# Finding the pressure at which GaAlP2 (P3m1) reaches a target lattice parameter a

At which pressure does the lattice parameter a of GaAlP2 (P3m1) reach 3.7611 Å, within 0.0100 Å? This section answers the question with LDA calculations in SIESTA. Calculations are available only at 0, 5, 10 and 20 GPa.

At 0 GPa, the starting point, the value is 3.8324 Å. So far the value is too high. It is known that pressure usually shortens the lattice parameters. The next run accordingly used 10 GPa and obtained 3.7100 Å. A straight line through the last two runs reaches the target at about 5.8 GPa. The nearest available setting is 5 GPa, which gives 3.7650 Å. This lies within the tolerance, and the search ends after three runs.